Goal: find which of 15 crystals that contain nitrogen has a band gap of 1.01 eV, within 0.08 eV. The band gap is calculated for one candidate at a time with PBE+D3(BJ) in SIESTA 5.4.2.

Formation energy of each candidate, from earlier calculations:

```
candidate   structure  formation energy (eV/atom)
MgSnN2           P3m1                     -0.4383
Al2GaIn3N6         Cm                     -0.6403
In2BrN            R3m                     -0.2037
B3P2N            Imm2                     -0.5180
MgSiN2           P3m1                     -1.0484
Si2GeSn3N8         Pm                     -0.2846
AlAgSi2N4         I-4                     -0.9632
LiAlSi2N4         I-4                     -1.4119
GaBAsN          P-6m2                      0.1631
Al2Ga2As3N         Cm                     -0.3499
Zn3GaBN4           Cc                     -0.2097
MgSiN2            R3m                     -1.0498
In2NCl            R3m                     -0.2809
AlGa2P2N         Imm2                     -0.4899
MgSnN2            R3m                     -0.4295
```

The choice follows earlier results for crystals that contain nitrogen: those with a higher formation energy mostly have a smaller band gap.

First candidate: MgSnN2 (R3m), with a band gap of 0.00 eV.

To raise the result, the next crystal has a lower formation energy: AlAgSi2N4, at -0.9632 eV/atom. Its calculation gives 1.91 eV.

A linear estimate from the last two results points to a formation energy near -0.7117 eV/atom. The closest remaining candidate is Al2GaIn3N6, at -0.6403 eV/atom, which gives 0.97 eV.

Close enough to 1.01 eV, so this crystal is the one looked for.